## Selecting one of the crystals of 5 elements by its band gap

Among 10 crystals of 5 elements, I searched for one whose band gap equals 2.5 eV to within 0.1 eV, using PBE+D3(BJ) calculations in the unnamed code, one candidate at a time. For reference, the candidates and their volume per atom, known from earlier calculations, are:

| candidate | structure | volume per atom (Å³) |
|---|---|---|
| HgH4C4N2Cl2 | C2/m | 13.4 |
| RbCdCO3F | P-6m2 | 14.9 |
| PH12C6SN3 | R3m | 8.9 |
| H4C6NClO2 | P1 | 11.3 |
| H14C4N10Cl2O | P1 | 10.4 |
| MgPH6NO5 | Pmn2_1 | 8.4 |
| HgH4C4N2Cl2 | P-1 | 13.3 |
| CdH4C4N2Cl2 | P-1 | 14.2 |
| CdH4C4N2Cl2 | C2/m | 12.9 |
| KSrHfNbO6 | F-43m | 13.5 |

For crystals of 5 elements, earlier calculations show that the band gap mostly falls as the volume per atom rises: a larger volume per atom usually comes with a smaller band gap. This guided my choice.

For the first candidate, MgPH6NO5, the calculation gives 5.1 eV. To bring the result down, I turned to HgH4C4N2Cl2 (C2/m), which has a larger volume per atom of 13.4 Å³. Its result is 2.3 eV. A linear estimate from the last two points gives a volume per atom of about 13.0 Å³, so I chose CdH4C4N2Cl2 (C2/m), whose volume per atom of 12.9 Å³ is the nearest among the remaining candidates. This gives 2.5 eV. That is within the tolerance of the target, and I stopped the search at this crystal.